At which strain along [100] under uniaxial stress does the volume per atom of YScN2 (C2/m) reach 13.16 Å³, within 0.01 Å³? We answer this with SevenNet-0 calculations in SevenNet. Runs can be performed at -0.8, 0, +0.8 and +1.6 %, but not at any intermediate setting.

At 0 %, the first result is 13.21 Å³.

Because stretching a crystal usually gives it more volume, a value that is too high points toward −0.8 %. That run gives 13.16 Å³.

This is within the tolerance, so the search ends here after two runs.